The task is to tune the share of Hg replaced by Zn for Cd3Hg2Te4Se (I-4m2) until its lattice parameter c is 31.308 Å, give or take 0.020 Å. Each run is a PBEsol calculation in SIESTA. Only 0, 25, 50, 75 and 100 % can be used as settings.

The search begins at 0 %, where the value is 31.726 Å.

The first run used the setting at one end of the range, and its value came out too high. Only settings on one side remain, so 25 % is next. It gives 31.545 Å.

Draw a straight line through the last two points. It hits the target near 58 %. The next run is at 50 % and gives 31.361 Å.

That moved toward the target but did not reach it. We continue to 75 %, which gives 31.305 Å.

This is within the tolerance. The search ends after four runs.